Target: a band gap of 1.283 eV within 0.020 eV for SnSe (single layer). Variable: share of Sn replaced by Pb. Calculations: PBE, SIESTA. The geometries used here come from a relaxation with PBEsol. Runs can be made only at 0, 25, 50, 75 and 100 %.

The first run is at 50 % and gives 0.962 eV. Below the target, with no direction known from a single run. Run 2, at 100 %: 1.273 eV. The result lies within the tolerance around the target 1.283 eV. The search stops after two runs.